Goal: find, among 12 crystals that contain indium, a crystal with a shear modulus of 77.01 GPa, within 3.00 GPa. We run r2SCAN+rVV10 in the unnamed code on one candidate at a time.

The table below collects the mean nearest-neighbour distance of the candidates, as found in earlier calculations.

| candidate | structure | mean nearest-neighbour distance (Å) |
|---|---|---|
| In2SbP | P3m1 | 2.624 |
| InCuSe2 | I-42d | 2.458 |
| In2AsP | P3m1 | 2.573 |
| In3As2P | Imm2 | 2.579 |
| In2O3 | Pbcn | 2.137 |
| In2S3 | R-3c | 2.559 |
| InBO3 | R-3c | 1.534 |
| GaInAs2 | P-4m2 | 2.507 |
| Al3In3Bi3AsP2 | Cm | 2.518 |
| In2Ag3BiO6 | C2/m | 2.114 |
| YAlInN3 | P3m1 | 2.236 |
| AlInO3 | cubic perovskite | 1.980 |

So to pick the next candidate, we lean on what earlier results show for crystals that contain indium: those with a larger mean nearest-neighbour distance mostly have a lower shear modulus.

1. We start with In2Ag3BiO6, and its shear modulus comes out at 25.66 GPa.
2. Since the result is below the target, we pick InBO3 with its smaller mean nearest-neighbour distance of 1.534 Å. That gives 78.17 GPa.

This crystal fits, and the search ends after two runs.